The task is to find the share of Hf replaced by Zr at which the lattice parameter c of HfO2 (P4_2/nmc) reaches 5.1591 Å, within 0.0020 Å. This is determined by calculations with PBEsol in Quantum ESPRESSO. Permitted settings for the runs: 0, 25, 50, 75 and 100 %.

The first run, at 75 %, gives 5.1690 Å. Too high. With a single point the direction is undetermined, so 100 % is tried next and gives 5.1779 Å. The linear estimate is 47 %. The next run is therefore at 50 %, and it gives 5.1604 Å. This is within the tolerance, and the search ends.